# Finding the pressure at which ZrH2 (I4/mmm) reaches a wanted basal-plane Drude plasma energy

Using the unnamed code with r2SCAN, we search for the pressure at which the basal-plane Drude plasma energy of ZrH2 (I4/mmm) equals 3.991 eV, allowing 0.030 eV. Runs can be performed at 0, 4, 8 and 16 GPa, but not at any intermediate setting.

We start at 0 GPa, which gives 3.719 eV. The first run used an end setting of the range and gave a value that is too low, so only settings on one side remain. We therefore continue with 8 GPa, which gives 3.903 eV.

We moved in the right direction but fell short, and try 16 GPa next. It gives 4.072 eV. The target of 3.991 eV lies between the results for 8 GPa and 16 GPa, which are neighbouring settings, but neither is within the tolerance. The closest is 16 GPa, with 4.072 eV. A straight line between the two results reaches the target at about 12.2 GPa.